This search varies the biaxial strain in the (0001) plane for HfRhGe (P-62m) until its density of states near the Fermi level comes within 0.008 states/eV per atom of 0.639 states/eV per atom. Each run uses r2SCAN in VASP. Runs are possible only at 0, +0.75, +1.5 and +2.25 %.

Starting at +1.5 %, the calculation returns 0.656 states/eV per atom.
The value is too high. To learn which way it moves, we run at 0 % as well and obtain 0.576 states/eV per atom.
Since the results at 0 % and +1.5 % bracket the target, we try +0.75 % in between and get 0.616 states/eV per atom.
The target, 0.639 states/eV per atom, falls between two neighbouring settings, +0.75 % and +1.5 %. Neither result lies within the tolerance, so no setting fits. +1.5 % comes nearest with 0.656 states/eV per atom. By linear interpolation, the target corresponds to about +1.18 %.